Which of the elemental crystals comes closest to the wanted Young's modulus

Among 10 elemental crystals, one is sought whose Young's modulus equals 326 GPa to within 20 GPa. Candidates are calculated one by one with r2SCAN in VASP 6.6.1.

For each candidate, the volume per atom is already available from previous calculations.

```
candidate,volume per atom (Å³)
Si (Ia-3),18.3
As (Pm-3m),19.8
C (diamond),5.7
Hf (hcp),22.2
Sb (bcc),26.9
Rh (R-3m),13.8
Pm (fcc),34.5
Ir (hcp),14.4
Yb (fcc),39.1
Ir (R-3m),14.3
```

Among elemental crystals, a larger volume per atom has mostly gone with a lower Young's modulus in earlier results. The choice of candidates follows this. Starting with Yb, the result is 15 GPa. To raise the value, a candidate with a smaller volume per atom is taken: Pm, at 34.5 Å³. The result is 46 GPa. Since the value is too low, the search moves to a smaller volume per atom. Sb, with 26.9 Å³, gives 70 GPa. The value lies below the target. Next comes As, which has a smaller volume per atom, namely 19.8 Å³, and gives 119 GPa. The result falls short of the target. The next candidate should have a smaller volume per atom, and Rh, at 13.8 Å³, is chosen. It yields 334 GPa. This crystal fulfils the condition. The search ends after five runs.